The electronic permittivity of SrBi2O6 (P-31m) depends on the strain along [0001] under uniaxial stress. The aim is a value of 4.522, within 0.010. The runs use PBEsol in VASP 6.6.1. Calculations are available only at -3, -1.5, 0, +1.5 and +3 %.

The starting point is 0 %. There the value is 4.470. This is below the target. A second point is needed to see the trend. At -1.5 % the value is 4.526. The result matches the target of 4.522 within the tolerance. No further run is needed. An exact value of 4.522 corresponds to about -1.39 %, by interpolation between the runs.